## Determination of the pressure at which Hf3SnO8 (P-43m) attains a target band gap

Calculations with PBE in CP2K 2026.2 were used to find the pressure that brings the band gap of Hf3SnO8 (P-43m) to 4.32 eV within 0.01 eV. Atomic positions and cell parameters were taken from earlier relaxations with LDA. Within this data set, the setting takes the values 0, 2.5, 5 and 10 GPa only.

The search starts at 0 GPa, with a result of 4.24 eV. An end setting was used first and its value is too low. Only one side is left to search, and 5 GPa comes next, with 4.32 eV. With this result inside the tolerance, the search is complete. It required two runs.